The problem is to find the biaxial strain in the (100) plane at which the volume per atom of VCoSi (Pnma) reaches 11.835 Å³, within 0.020 Å³. Calculations with PBE in GPAW are used to answer it. Runs may be carried out at -3, -2, -1 and 0 %, and at no other settings.

The first run, at 0 %, gives 12.122 Å³.

Because stretching a crystal usually gives it more volume, a result that is too high tells us on which side of the current setting to look. The next run uses -2 % and yields 11.848 Å³.

This agrees with the target within the tolerance, and the search concludes.